**Matching a target density of states near the Fermi level within a set of films with (11-20) faces that contain carbon**

Which of 8 films with (11-20) faces that contain carbon has a density of states near the Fermi level of 0.39 states/eV per atom, within 0.01 states/eV per atom? The density of states near the Fermi level is calculated with PBEsol in VASP 6.6.1 for one candidate at a time. Earlier calculations give the following values of mean nearest-neighbour distance for the candidates.

```
candidate         crystal structure   film  mean nearest-neighbour distance (Å)
NbVC2(11-20)                  P-6m2  9.1 Å                                1.973
TaSiC2(11-20)                P6_3mc  6.4 Å                                1.886
Si3C(11-20)                     R3m  9.9 Å                                2.000
Zr2Hf2C3N(11-20)               R-3m  4.9 Å                                2.234
HfTaCN(11-20)                   R3m  7.9 Å                                2.120
Ti2CN(11-20)                   R-3m  7.5 Å                                2.043
TiNbAlC(11-20)                P-3m1  7.7 Å                                2.245
SnGeSiC(11-20)                 P3m1  5.6 Å                                2.046
```

For films with (11-20) faces that contain carbon, earlier results indicate that mean nearest-neighbour distances and densities of states near the Fermi level mostly rise together. Candidates are chosen accordingly.

The search begins with TiNbAlC(11-20), which gives 0.66 states/eV per atom.

Too high. Next is Si3C(11-20), with the smaller mean nearest-neighbour distance of 2.000 Å, giving 0.31 states/eV per atom.

By a linear estimate from the last two results, the target lies at about 2.056 Å in mean nearest-neighbour distance. Next is SnGeSiC(11-20) (2.046 Å): 0.33 states/eV per atom.

That is too low. Next comes a crystal with a larger mean nearest-neighbour distance: HfTaCN(11-20), at 2.120 Å. It gives 0.42 states/eV per atom.

No remaining candidate has a mean nearest-neighbour distance between 2.046 Å and 2.120 Å, the range implied by the results so far and by the search rule. The search therefore ends without a match. Closest value: 0.42 states/eV per atom, for HfTaCN(11-20).